How to pick, from crystals of four elements, a crystal with a chosen Young's modulus

Here we search 13 crystals of four elements for one with a Young's modulus of 159.96 GPa, with a tolerance of 7.00 GPa. Each step is a MACE-MPA-0+D3(BJ) calculation in MACE 0.3.16 for a single candidate. The following table collects the formation energy of each candidate from earlier calculations.

| candidate | structure | formation energy (eV/atom) |
|---|---|---|
| InAgTeS | C2 | -0.308 |
| ZnBe6CdO8 | Imm2 | -2.307 |
| ScGaIn2O6 | R3 | -2.325 |
| LaNbSi2O8 | I-4m2 | -2.974 |
| Ba2ZrPbO6 | Fm-3m | -2.712 |
| LuNbSi2O8 | I-4m2 | -3.119 |
| In3Sb3SeS8 | Cm | -0.511 |
| KScSn2O6 | Amm2 | -2.188 |
| Al4TeSe2S | P31m | -0.617 |
| AlInCu2O4 | P-3m1 | -1.653 |
| Zn3Cd2HgSe6 | P3m1 | -0.543 |
| Ba2SiGeN4 | I-4 | -0.935 |
| Ti4Co4Sb3As | P-43m | -0.719 |

Earlier results for crystals of four elements show that those with a higher formation energy mostly have a lower Young's modulus. We can use this to guide our choice.

To begin, we take Ba2ZrPbO6, which gives 179.00 GPa.

To bring the value down toward the target, we try ScGaIn2O6, with a higher formation energy of -2.325 eV/atom. The result is 183.98 GPa.

Against our expectation, ScGaIn2O6 gives a result further from the target. Clearly more than the formation energy matters here, and we carry on. To bring the value down toward the target, we try KScSn2O6, with a higher formation energy of -2.188 eV/atom. The result is 164.64 GPa.

This crystal matches the target closely enough, and the search is complete.